We searched for the biaxial strain in the (110) plane that brought the volume per atom of AlInB2Sb4 (P-4m2) to 25.673 Å³, to within 0.050 Å³, using PBE calculations in the unnamed code. Only a fixed set of settings was available for the simulations: -2, -1, 0, +1 and +2 %.

The first run, at 0 %, gave 25.206 Å³.

The value so far was too low. Since stretching a crystal usually gives it more volume, the next run used +2 %, which gave 25.689 Å³.

The value was within the tolerance of the target, which ended the search after two runs.

Between the runs, the precise target of 25.673 Å³ corresponded to roughly +1.93 %.